### The band gap as a selection criterion for crystals that contain indium

The band gap is to be calculated with LDA in VASP 6.6.1, one crystal at a time, until one of 12 crystals that contain indium is found with a value of 0.44 eV, within 0.05 eV. The structures used here had been relaxed beforehand with a different method, r2SCAN. As a guide, the mean atomic mass of each candidate, already known, is listed in the following table.

| candidate | structure | mean atomic mass (u) |
|---|---|---|
| InAlN2 | Cm | 42.5 |
| MgInAsSe | R3m | 73.3 |
| In6Pt | P4/mmm | 126.3 |
| In2O3 | Ia-3 | 55.5 |
| InAuSn | Amm2 | 143.5 |
| GaIn3P4 | P3m1 | 67.3 |
| In2TeS | Fmmm | 97.3 |
| Al2GaInO6 | Cm | 33.5 |
| ZnIn2S4 | Ama2 | 60.5 |
| GaInN2 | Pmc2_1 | 53.1 |
| Al2In4SbAs5 | Cm | 84.1 |
| Li2In4Bi2SeS3 | C2 | 88.9 |

For crystals that contain indium, earlier results suggest that the mean atomic mass and the band gap mostly move in opposite directions. Candidates with a higher mean atomic mass are therefore expected to have a smaller band gap. Starting with In2TeS, the calculated band gap is 0.00 eV. The value is too low, so the search turns to a lower mean atomic mass: MgInAsSe, at 73.3 u, gives 0.43 eV. With this the search is complete. This crystal meets the target of 0.44 eV within the tolerance.